## Search among crystals that contain magnesium for a target bulk modulus

Using SevenNet 0.13.0 and SevenNet-l3i5, the bulk modulus is calculated for candidates from a set of 15 crystals that contain magnesium, one at a time, until a value within 5 GPa of 56 GPa is found. Earlier calculations give the following values of formation energy for the candidates.

```
candidate    structure  formation energy (eV/atom)
LaMg7           P4/mmm                       -0.02
MgZn4S5            R3m                       -0.93
MgZnRh4O8        F-43m                       -1.07
MgZnSiGeP4         I-4                       -0.32
Mg4Ga2O7      P6_3/mmc                       -2.31
Mg3Zn4CdO8        R-3m                       -1.75
Li3Mg2In2Ni      P-4m2                       -0.24
Mg4TeSeS2           Cm                       -1.21
Mg2Hf3O8        P6_3mc                       -3.21
MgZnCdS3        Cmc2_1                       -0.94
MgZnAl4O8           Cm                       -2.66
Mg2ZnGeO4         P4mm                       -1.82
MgZn2CdS4         Amm2                       -0.87
Mg2Zn3O5           R3m                       -1.90
Ca4Mg3Ge4Pb      P-43m                       -0.46
```

Earlier results for crystals that contain magnesium show that those with a higher formation energy mostly have a lower bulk modulus. This guides the choice of candidates.

The first candidate is Mg4Ga2O7. Its bulk modulus is 136 GPa.

The value is too high. MgZn4S5, with its higher formation energy of -0.93 eV/atom, is calculated next and yields 67 GPa.

Joining the last two results by a straight line gives a formation energy of about -0.71 eV/atom for the target. The closest candidate left is MgZn2CdS4, at -0.87 eV/atom, which yields 54 GPa.

The search is complete: the crystal sought has been identified after three runs.